At which share of Cl replaced by Br does the density of Y2PCl3 (P4/mmm) come to 3.28 g/cm³, within 0.07 g/cm³? Calculations with MACE-MPA-0, run in MACE, are used to find out. Calculations are available only at 0, 33.3, 66.7 and 100 %.

The first run, at 66.7 %, gives 3.81 g/cm³.
As the result is too high and the direction is not yet known, a further run is made at 33.3 %. This gives 3.48 g/cm³.
On a linear estimate from the two latest runs, the target lies near 13 %. The nearest setting is 0 %, giving 3.14 g/cm³.
The search stops here with no setting inside the tolerance. Between the neighbouring settings 0 % and 33.3 % the result passes 3.28 g/cm³, and a straight line through the two results reaches it at roughly 14 %. The closest actual result is that of 0 %, 3.14 g/cm³.